Calculations with PBEsol in VASP 6.6.1 are used to find a suitable biaxial strain in the (001) plane for WMo3 (P2/m). The target is a density of 12.66 g/cm³. The tolerance is 0.04 g/cm³. Runs are possible only at the following settings: -3, -1.5, 0, +1.5 and +3 %.

The search starts at +1.5 %. The result is 12.46 g/cm³. The current value is too low. It is known that stretching a crystal usually lowers its density. The search therefore moves to -1.5 %, which gives 12.87 g/cm³. A linear estimate from the last two runs puts the target near 0.0 %. The closest setting that can be used is 0 %. It gives 12.67 g/cm³. This meets the tolerance. The workflow ends the search.